## Which of the crystals of 5 elements reaches the target density

The target is a density of 4.52 g/cm³, within 0.20 g/cm³, among 13 crystals of 5 elements. We evaluate the candidates singly with r2SCAN+D3(BJ) in VASP 6.6.1. For every candidate, we know the mean atomic mass in advance, as the table shows.

| candidate | structure | mean atomic mass (u) |
|---|---|---|
| HfTiVTe2S4 | Cm | 73.42 |
| W3MoTe2Se3S3 | Pm | 102.98 |
| ZrHf2Te2Se2S2 | C2 | 102.83 |
| ZrHf2TiBr4N4 | Fmm2 | 72.64 |
| NiH12C12N2Cl4 | P-1 | 12.41 |
| Hf2Sn2Te4SeS3 | Pm | 106.66 |
| Al4Ga2In2Te3Se5 | Pm | 78.42 |
| AlGaB10As2N10 | P1 | 20.61 |
| GaIn3Te2SeS | Cm | 97.55 |
| TaNbTe2SeS | P3m1 | 106.68 |
| Te2H3C4NO | P-1 | 30.57 |
| AlGa4InSe3S3 | Cm | 62.82 |
| ZrTaW2SeS7 | Pm | 78.60 |

Earlier results for crystals of 5 elements show that those with a higher mean atomic mass mostly have a higher density. This guides the choice of candidates.

1. HfTiVTe2S4 comes first and gives 5.31 g/cm³.
2. Since the value lies above the target, we choose a lower mean atomic mass and calculate AlGa4InSe3S3 (62.82 u), which gives 4.38 g/cm³.

With this result the search finds its crystal and stops after two runs.